### Picking one of the crystals that contain arsenic by its bulk modulus

We want to find, among 16 crystals that contain arsenic, one with a bulk modulus of 113.4 GPa, give or take 4.0 GPa. I calculate the bulk modulus with PET-OMAD-S in UPET for one candidate after the other.

Here is the volume per atom of each candidate, as known from earlier calculations:

```json
[
  {"candidate": "Ca2AsI (R-3m)", "volume per atom (Å³)": 29.785},
  {"candidate": "TaNbMo2As8 (P1)", "volume per atom (Å³)": 17.138},
  {"candidate": "AlIn6As7 (I-4m2)", "volume per atom (Å³)": 27.428},
  {"candidate": "ZrHf3As3C (Amm2)", "volume per atom (Å³)": 17.620},
  {"candidate": "Sn4SbAs3 (Pm-3m)", "volume per atom (Å³)": 24.569},
  {"candidate": "SrMg2As2 (P-3m1)", "volume per atom (Å³)": 24.552},
  {"candidate": "InBSbAs (R3m)", "volume per atom (Å³)": 22.781},
  {"candidate": "Ta5Sb3As (Cm)", "volume per atom (Å³)": 19.874},
  {"candidate": "Ga4AsP3 (P-43m)", "volume per atom (Å³)": 20.724},
  {"candidate": "CdHgAs4 (F222)", "volume per atom (Å³)": 25.075},
  {"candidate": "AlGaIn2Sb2As2 (Pm)", "volume per atom (Å³)": 28.465},
  {"candidate": "Al3Ga2In4Sb3As6 (Cm)", "volume per atom (Å³)": 27.077},
  {"candidate": "BaMg2As2 (P-3m1)", "volume per atom (Å³)": 26.501},
  {"candidate": "AlIn4BAs6 (C222)", "volume per atom (Å³)": 24.389},
  {"candidate": "Al4SbAs2N (Pmm2)", "volume per atom (Å³)": 20.070},
  {"candidate": "ZnGeAs2 (I-42d)", "volume per atom (Å³)": 22.433}
]
```

What helps here is that, for crystals that contain arsenic, earlier results show a larger volume per atom mostly going with a lower bulk modulus. I picked candidates on that basis.

Starting with Al4SbAs2N, the result was 78.9 GPa. The value is too low, so the next choice was TaNbMo2As8, whose volume per atom is smaller at 17.138 Å³. It came out at 136.5 GPa. A straight line through the last two results puts the target at a volume per atom of about 18.314 Å³. Of the candidates left, ZrHf3As3C comes nearest, at 17.620 Å³, and it gave 138.0 GPa. The result for ZrHf3As3C did not follow the rule of thumb and moved away from the target. The volume per atom is clearly not the only thing that matters, so I kept going. Since the result is above the target, I moved to a larger volume per atom and took Ta5Sb3As (19.874 Å³), which gave 115.9 GPa. That matches the target of 113.4 GPa within the tolerance, so this is the crystal I was looking for. It took four runs to find it.